### Determination of the pressure at which AlB3N4 (Pmm2) attains a target lattice parameter b

For AlB3N4 (Pmm2), the pressure giving a lattice parameter b of 6.094 Å, with a tolerance of 0.010 Å, was searched for. The calculations were carried out at the rev-vdW-DF2 level using VASP 6.6.1. For this search, computations are limited to the settings 0, 0.5, 1 and 2 GPa.

Initially, 1 GPa was used, and 6.220 Å was obtained. A value that is too high has been obtained up to this point. Since pressure usually shortens the lattice parameters, the setting 2 GPa is selected next, and the result is 6.089 Å.

This lies within the tolerance, and the search is ended. By interpolation between the runs, exactly 6.094 Å would be reached at about 1.962 GPa.